Screening of crystals of four elements by Debye temperature

Which of 9 crystals of four elements has a Debye temperature of 259.2 K, within 20.0 K? The Debye temperature is calculated for one candidate at a time, with MACE-MPA-0 in MACE 0.3.16. Earlier calculations provide the mean nearest-neighbour distance of every candidate. The values are shown below.

| candidate | structure | mean nearest-neighbour distance (Å) |
|---|---|---|
| ZnHgTeSe | P3m1 | 2.66 |
| Ba4CaSn5O15 | P4/mmm | 2.24 |
| Cd3Hg3SeS5 | P3m1 | 2.59 |
| V3Al2MoN2 | P3m1 | 2.19 |
| Ni5Ru2Si2Ge2 | P3m1 | 2.36 |
| LaTaGe2O8 | I-4m2 | 1.86 |
| TiTa2CN2 | Pm | 2.08 |
| Nb2CrCN2 | P-3m1 | 2.14 |
| SrAl2SnO6 | P4/mmm | 2.03 |

For crystals of four elements, earlier results indicate that the Debye temperature mostly falls as the mean nearest-neighbour distance rises. Candidates were therefore chosen on this basis.

The search begins with Ba4CaSn5O15, which gives 479.2 K. The last value lies above the target. Moving to a larger mean nearest-neighbour distance, ZnHgTeSe (2.66 Å) is calculated, and 162.0 K is obtained. The straight line through the two latest results indicates a mean nearest-neighbour distance of about 2.53 Å. Among those left, Cd3Hg3SeS5, at 2.59 Å, is nearest. It yields 170.8 K. A crystal with a smaller mean nearest-neighbour distance is required, as the last value is too low. Ni5Ru2Si2Ge2, whose mean nearest-neighbour distance is 2.36 Å, yields 314.4 K. The search was stopped after four runs. A mean nearest-neighbour distance between 2.36 Å and 2.59 Å is expected for the wanted crystal, as inferred from the results collected and from the rule followed in the search. None of the candidates left untried lies in that interval. Of the crystals computed, Ni5Ru2Si2Ge2 came closest, with 314.4 K.